A target mean nearest-neighbour distance among crystals of three elements

Among 12 crystals of three elements, we look for one with a mean nearest-neighbour distance of 2.09 Å, to within 0.03 Å. Candidates are calculated one after another with r2SCAN+SOC in the unnamed code. The following table lists the mean atomic mass of the candidates, which is known beforehand.

```
candidate  structure  mean atomic mass (u)
Na3VTe4        P-43m                  78.8
Tl2BC2        I4/mmm                  88.7
In7Au4Sn       P-43m                 142.5
Ti3SbO2        P-3m1                  49.6
ZrNbC2         P-3m1                  52.0
TaW2Si6         Fmmm                  79.7
SnSF2         P4/mmm                  47.2
HgCdSe2           Cm                 117.7
HfSiO4         F-43m                  45.1
TaNbN2           P-6                  75.5
LaRu3B2       P6/mmm                  77.3
YCuTe2         I-42d                 101.9
```

The choice is guided by earlier results for crystals of three elements: in these, a higher mean atomic mass mostly comes with a larger mean nearest-neighbour distance.

HgCdSe2 is calculated first and gives 2.66 Å. To lower the result, TaNbN2 is taken next, with a lower mean atomic mass of 75.5 u. It gives 2.09 Å. The result is within the tolerance, so this is the crystal that was looked for.